Calculations with PBEsol in VASP 6.6.1 were run to find the pressure that brings the minimum optical phonon frequency of GaBP2 (P3m1) to 111.99 cm⁻¹, within 0.50 cm⁻¹. At present, runs can be set up at 0, 1.5, 3 and 6 GPa only.

Starting at 3 GPa, the calculation yields 109.40 cm⁻¹.

The result falls short of the target. To find which way to move, a second run is made at 1.5 GPa, with 111.80 cm⁻¹.

With this, the search is complete after two runs.